Tuning the mean nearest-neighbour distance of Ta2O5 (Pmmn) through the biaxial strain in the (001) plane

Using SevenNet 0.13.0 and SevenNet-0, we look for the biaxial strain in the (001) plane at which the calculated mean nearest-neighbour distance of Ta2O5 (Pmmn) equals 1.975 Å, allowing a deviation of 0.004 Å. Only -2.4, -1.2, 0, +1.2 and +2.4 % are available as settings for the runs, and any answer must be chosen from among them.

The first calculation, at -1.2 %, yields 1.900 Å. Our current result is too low, and we know that stretching a crystal usually moves its atoms apart. This tells us which side of the range to search, and the next run, with +1.2 %, gives 1.964 Å.

We are closer now, but not yet there, so we continue in the same direction to +2.4 % and obtain 1.975 Å. Since the value now falls within the tolerance, no further runs are needed, and the search finishes after three runs.

The table below lists every run described above, in the order in which it was carried out.

```
strain (%)	mean nearest-neighbour distance (Å)
-1.2	1.900
1.2	1.964
2.4	1.975
```